The question addressed here is at which pressure the density of PtTeSe (P3m1) comes to 10.46 g/cm³ within 0.01 g/cm³. Calculations with PBE+D3(BJ) in GPAW 26.7.0 provide the answer. Runs can be carried out at 0, 0.5, 1, 1.5 and 2 GPa, and at no other setting.

The opening run is made at 0 GPa and gives 10.26 g/cm³. It is known that pressure raises the density. As the result so far is too low, the search moves to 1 GPa, where the value is 10.39 g/cm³. A linear estimate from the last two results places the target near 1.54 GPa. The closest setting available, 1.5 GPa, yields 10.46 g/cm³. The result therefore matches the target of 10.46 g/cm³ within the tolerance, and no further runs are needed.

The table below collects the runs described above in chronological order.

```
pressure (GPa)  density (g/cm³)
0                         10.26
1                         10.39
1.5                       10.46
```